Our target is a mean nearest-neighbour distance of 2.519 Å for LaFeSi (P4/nmm), within 0.003 Å. We vary the pressure and calculate each setting with r2SCAN in the unnamed code. We restrict the search to 0, 5, 10 and 15 GPa, since the setup allows runs at these settings only.

Our first run uses 0 GPa and returns 2.542 Å. The current value is too high, and pressure usually brings the atoms closer together. The next run therefore uses 5 GPa and returns 2.518 Å. The result matches 2.519 Å within the tolerance, and the search stops after two runs.